Finding the strain along [001] under uniaxial stress that gives TaMo3Se3S5 (Pm) a chosen density

For TaMo3Se3S5 (Pm), we look for the strain along [001] under uniaxial stress at which the density equals 6.383 g/cm³ within 0.009 g/cm³. Each run uses PBE+D3(BJ) in GPAW 26.7.0. We can run the calculation only at -1.5, -0.75, 0, +0.75 and +1.5 %.

We start the search at +0.75 %, which gives 6.430 g/cm³.

So far the value is too high. Given that stretching a crystal usually lowers its density, the search turns to +1.5 %, where the calculation yields 6.386 g/cm³. This meets the target 6.383 g/cm³ within the tolerance and ends the search after two runs.